Which thickness of a film with (100) faces brings the work function of NbVN2 (Imm2) to 3.880 eV within 0.009 eV? PBEsol runs in Quantum ESPRESSO decide it. Settings other than 4.3, 5.7, 7.1 and 8.5 Å cannot be run.

Start at 7.1 Å, giving 4.046 eV. Above target, direction unknown. Second run at 4.3 Å: 3.876 eV. This lies within tolerance. No further runs are needed.